Calculations with PBE in CP2K 2026.2 are used to determine the biaxial strain in the (001) plane at which Ge4SnTe5 (Cm) attains a mean nearest-neighbour distance of 2.844 Å, to within 0.002 Å. At our disposal are runs at the settings -1.2, 0, +1.2 and +2.4 % and at no others, and it is within this set that the answer has to be found.

At +2.4 %, the starting point, the result is 2.890 Å. It is known that stretching a crystal usually moves its atoms apart. With the current value too high, this fixes the side on which the search must continue, and the run with 0 % returned 2.859 Å.

A linear estimate from the last two results places the target at about -1.2 %, so the next run is made at -1.2 %, the closest setting available, and gives 2.844 Å. This lies within the tolerance, and the search ends here.